For Ca (fcc), we vary the share of Ca replaced by Pb and calculate the density with PET-OMAD-S in UPET until it meets 6.924 g/cm³, within 0.500 g/cm³. The search is limited to the settings 0, 25, 50, 75 and 100 %.

We start at 25 % and obtain 4.362 g/cm³. Too low, and with only one run the right direction is unclear, so we probe 75 %, which returns 9.556 g/cm³.

A straight line through the two latest results meets the target near 50 %, so the next run uses 50 % and returns 7.167 g/cm³. The result matches the target of 6.924 g/cm³ within the tolerance, and the search stops after three runs.

All runs described above appear in the table below, in the order in which they ran.

| share replaced (%) | density (g/cm³) |
|---|---|
| 25 | 4.362 |
| 75 | 9.556 |
| 50 | 7.167 |